There are 8 crystals of space group P-6m2 that contain bromine to choose from. The aim is a band gap of 3.54 eV, within 0.20 eV. Candidates are calculated one after the other with HSE06@PBE in GPAW 26.7.0. The structures used here were not relaxed with the same method. Their relaxation had been done with PBE.

We know the mean atomic mass of each candidate in advance. The table shows these values.

| candidate | mean atomic mass (u) |
|---|---|
| K3BrCl2 | 44.7 |
| CsRbMg2Br6 | 74.6 |
| CsBa2AsBr2 | 107.0 |
| Cs3HBr2 | 93.3 |
| Rb3BrCl2 | 67.9 |
| Cs3BrCl2 | 91.6 |
| Cs2Cd2Br3Cl3 | 83.7 |
| RbPb2PBr2 | 115.1 |

Earlier results for crystals of space group P-6m2 that contain bromine show a pattern. Those with a higher mean atomic mass mostly have a smaller band gap. This guides our choice among them.

The first crystal tried is CsBa2AsBr2. The result is 1.67 eV.

The result is too low. The search moves to a lower mean atomic mass. The next candidate is Cs2Cd2Br3Cl3, at 83.7 u. It yields 4.26 eV.

A straight line through the last two results puts the target at a mean atomic mass of about 90.2 u. Among the remaining candidates, Cs3BrCl2 comes nearest, at 91.6 u. It gives 5.48 eV.

Cs3BrCl2 did not bring the value closer to the target. The rule of thumb fails in this case. So the mean atomic mass does not settle everything. We go on with the search. Since the result is too high, the next candidate has a higher mean atomic mass. It is Cs3HBr2, whose mean atomic mass is 93.3 u. The calculation gives 3.64 eV.

The result lies within the tolerance. So this is the crystal sought.